Task: among 11 crystals of space group P3m1 that contain selenium, find one with an effective hole mass of 0.49 mₑ ± 0.02 mₑ. Each candidate is calculated separately with PBEsol in GPAW. The band gap of each candidate is known from earlier calculations:

| candidate | band gap (eV) |
|---|---|
| ZnPb2Se3 | 0.55 |
| Cd2PbSeS2 | 1.12 |
| Mg4TeSe3 | 1.61 |
| Cd5HgSeS5 | 0.43 |
| ZnCd3Se4 | 0.57 |
| Zn6Te2SeS3 | 0.33 |
| MgCd3SeS3 | 1.00 |
| Zn2Sn2SeS3 | 0.56 |
| NaSbTeSe | 0.34 |
| Cd2Pb2SeS3 | 1.18 |
| Mg3Cd4HgSe4S4 | 1.17 |

Earlier results for crystals of space group P3m1 that contain selenium show that those with a larger band gap mostly have a larger effective hole mass. This guides the choice of candidates.

1. Starting with Mg3Cd4HgSe4S4, the effective hole mass comes out at 0.36 mₑ.
2. Since that is too low, Mg4TeSe3, with a larger band gap of 1.61 eV, is next. Result: 0.50 mₑ.

This crystal matches the target value 0.49 mₑ, so the search stops after two runs.